This memo describes a search for the strain along [0001] under uniaxial stress at which TiCoSi (P-62m) has a density of states near the Fermi level of 0.704 states/eV per atom, within 0.006 states/eV per atom. Each run is a calculation with PBEsol in VASP. Runs are possible at -1.5, -0.75, 0, +0.75 and +1.5 % and at no other setting.

Starting at -0.75 %, the calculation gives 0.756 states/eV per atom. Since the result is too high and the direction is not known from a single run, we try +0.75 %. This gives 0.702 states/eV per atom. This is within the tolerance, so the search ends here after two runs. An interpolation between the runs gives about +0.694 % as the setting for exactly 0.704 states/eV per atom.